Here the question is which of 10 crystals of four elements gives an effective electron mass of 0.58 mₑ. A deviation of 0.01 mₑ is allowed. The effective electron mass is calculated candidate by candidate, using AM05 in SIESTA 5.4.2.

We start from known values. Earlier calculations give the band gap of all candidates, listed here.

| candidate | structure | band gap (eV) |
|---|---|---|
| KNaSeO4 | P-3m1 | 3.1 |
| AlCd2AgTe4 | I-42m | 1.0 |
| Mg3Hg3Se5S | Cm | 0.5 |
| Li3LaAsP | P3m1 | 0.4 |
| Mg4ZnHgO6 | P-3m1 | 1.3 |
| Cs4RbCa2As3 | I4/mmm | 0.4 |
| ScAlIn2O6 | P-6m2 | 2.1 |
| AlGa4As2P3 | R3m | 1.2 |
| GaBSbP | P3m1 | 0.7 |
| Mg2SiSnO6 | Cm | 2.0 |

The choice is guided by earlier results. In crystals of four elements, the band gap and the effective electron mass mostly rise together. A larger band gap points to a larger effective electron mass. The first calculation is for GaBSbP. It gives an effective electron mass of 0.38 mₑ. This lies below the target. A larger band gap should help. ScAlIn2O6 is taken next, with a band gap of 2.1 eV. The result is 0.27 mₑ. ScAlIn2O6 shows the limits of the guide. Its result is further from the target. The band gap does not explain everything. The search goes on. Since the value is too low, the search moves to KNaSeO4, whose band gap is larger at 3.1 eV. Its result is 0.58 mₑ. The search ends here. This crystal is the one sought.